In this example we ask which of 9 crystals that contain niobium has a density of 6.2 g/cm³, within 0.3 g/cm³. The density is calculated for one candidate at a time, using SevenNet-l3i5 in SevenNet 0.13.0.

We already know the mean atomic mass of all candidates. It is listed below.

```json
[
  {"candidate": "TaNbCN", "structure": "Pmn2_1", "mean atomic mass (u)": 75},
  {"candidate": "Ta4Nb2C3N3", "structure": "P-62m", "mean atomic mass (u)": 82},
  {"candidate": "Cs4NbPtF12", "structure": "P-3m1", "mean atomic mass (u)": 58},
  {"candidate": "NaNbO3", "structure": "R-3", "mean atomic mass (u)": 33},
  {"candidate": "TaNb5S4O4", "structure": "Pm", "mean atomic mass (u)": 60},
  {"candidate": "Ba4NbSbS8", "structure": "C2/m", "mean atomic mass (u)": 73},
  {"candidate": "HfNbCN", "structure": "P2/m", "mean atomic mass (u)": 74},
  {"candidate": "Ta3NbC4", "structure": "I4/mmm", "mean atomic mass (u)": 85},
  {"candidate": "ZrNbPb2O6", "structure": "Pmm2", "mean atomic mass (u)": 69}
]
```

Among crystals that contain niobium, a higher mean atomic mass has mostly gone together with a higher density in earlier results. This helps us decide which candidate to try next.

Our starting candidate is NaNbO3, whose density is found to be 4.0 g/cm³. Since the value is too low, the next candidate should have a higher mean atomic mass. We take Cs4NbPtF12 (58 u) and find 4.4 g/cm³. This is too low, so we next choose a crystal with a higher mean atomic mass: ZrNbPb2O6, whose mean atomic mass is 69 u. It gives 7.9 g/cm³. Assuming a straight line through the two most recent points, the target should correspond to a mean atomic mass of about 64 u. We therefore calculate TaNb5S4O4, whose mean atomic mass of 60 u is closest, and obtain 5.7 g/cm³. After four runs, the search can be brought to a close. The results so far, read together with the guiding rule, place the mean atomic mass of the wanted crystal between 60 u and 69 u. None of the candidates not yet tried lies in this interval. The nearest value obtained was that of TaNb5S4O4, at 5.7 g/cm³.